Adjusting strain along [001] under uniaxial stress to reach a chosen density for Na2Se (antifluorite)

Runs with LDA in SIESTA are used to pin down the strain along [001] under uniaxial stress at which the density of Na2Se (antifluorite) equals 2.807 g/cm³, to within 0.004 g/cm³. The set-up allows -3, -1.5, 0, +1.5 and +3 % only, so any answer has to come from one of these.

First run at 0 %: 2.799 g/cm³. -3 % was chosen next because stretching a crystal usually lowers its density and the last value was too low. It comes out at 2.841 g/cm³. Since the results at -3 % and 0 % bracket the target, we try -1.5 %, which lies between them, and get 2.820 g/cm³. Closing this one unmatched. 0 % is the closest result (2.799 g/cm³), but like its neighbour it sits outside the tolerance. Since 2.807 g/cm³ lies between the results for -1.5 % and 0 %, a straight-line estimate puts it at about -0.6 %.